### Biaxial strain in the (110) plane needed for a given density in SrTiO3 (I4/mcm)

This search varies the biaxial strain in the (110) plane for SrTiO3 (I4/mcm). The target is a density of 5.211 g/cm³, give or take 0.010 g/cm³. The calculations use PBEsol in Quantum ESPRESSO. Runs are possible only at -0.75, 0, +0.75 and +1.5 %.

At 0 %, the first run yields 5.177 g/cm³. The current value is too low. The next setting follows from physics, because stretching a crystal usually lowers its density. We choose −0.75 %. It yields 5.231 g/cm³. Neither −0.75 % nor 0 % gives a result within the tolerance. Their results lie on either side of 5.211 g/cm³. Of the two, −0.75 % comes closer, with 5.231 g/cm³. A straight line through both results meets the target at about −0.47 %.